To find the share of B replaced by Ga that brings the density of BN (zinc blende) to 5.40 g/cm³ (tolerance 0.10 g/cm³), we ran a series of PET-OMAD-S calculations in UPET. Only the settings 0, 25, 50, 75 and 100 % are accessible in the present set of runs.

A first calculation at 75 % results in 5.86 g/cm³. A second run at 25 %, made because the first value was too high and the direction not yet known, yields 4.61 g/cm³. Linear estimation from the last two results places the target near 57 %, so we ran 50 %, which yields 5.39 g/cm³. This lies within the tolerance, and the search for 5.40 g/cm³ ended after three runs.

A full record of the runs, kept in the order of execution, is given in the table below.

| share replaced (%) | density (g/cm³) |
|---|---|
| 75 | 5.86 |
| 25 | 4.61 |
| 50 | 5.39 |